Target: ionisation energy of 3.64 eV (tolerance 0.20 eV). Candidates: 10 films that contain titanium. Method: PBE, GPAW 26.7.0, one candidate per run. All structures had been relaxed beforehand using PBEsol. The band gap of each candidate is known from earlier calculations:

| candidate | crystal structure | film | band gap (eV) |
|---|---|---|---|
| TiWO4(100) | Imm2 | 8.0 Å | 0.25 |
| TiGe2O6(001) | C2 | 11.6 Å | 3.52 |
| TiS2(110) | I-42d | 9.5 Å | 1.22 |
| ZrTiO4(010) | Pc | 9.9 Å | 3.49 |
| Ti2SeO3(001) | – | 9 Å, Se at the surface | 1.67 |
| TiGeO4(100) | Pmn2_1 | 4.4 Å | 0.96 |
| TiSnS4(110) | Imma | 12.5 Å | 0.47 |
| Hf3Ti2O10(100) | – | 9 Å, Ti at the surface | 1.58 |
| TiC(110) | zinc blende | 6.7 Å | 0.33 |
| Hf2TiO6(010) | – | 8 Å, Ti at the surface | 2.25 |

For films that contain titanium, earlier results indicate that the ionisation energy is mostly higher where the band gap is larger. Candidates are selected accordingly.

1. The first candidate is Ti2SeO3(001). Its ionisation energy is 6.64 eV.
2. Since the value is above the target, TiC(110) is chosen for its smaller band gap (0.33 eV). Result: 3.73 eV.

This crystal is the one that was looked for.